The question here is at which biaxial strain in the (001) plane the density of BaTiO3 (Amm2) reaches 5.922 g/cm³, within 0.010 g/cm³. I answered it with PBE calculations in GPAW. I should say that runs are possible at -3, -2, -1 and 0 % and at nothing in between.

The first run was at 0 %, with a result of 5.747 g/cm³. The value so far is too low. Since stretching a crystal usually lowers its density, the next setting belongs on the side that corrects this, so I tried -2 %, which gives 5.919 g/cm³. This result is close enough to 5.922 g/cm³, so no further runs are needed. The search took two runs in total.